We want to find the biaxial strain in the (0001) plane at which BN (P-6m2) has a band gap of 4.596 eV, give or take 0.010 eV. To find it, we run optB88-vdW calculations in VASP 6.6.1. The available settings are limited to -4.5, -3, -1.5 and 0 %.

The first calculation is done at 0 %. It comes out at 4.354 eV. The first run already used a setting at one end of the range, and its result came out too low. That leaves only the settings on one side, so the next run uses −3 %, which gives 4.518 eV.

Drawing a straight line through the last two results, we expect the target near −4.4 %. We take the closest available setting, −4.5 %, and get 4.596 eV. This is close enough to the target, and no further runs are needed.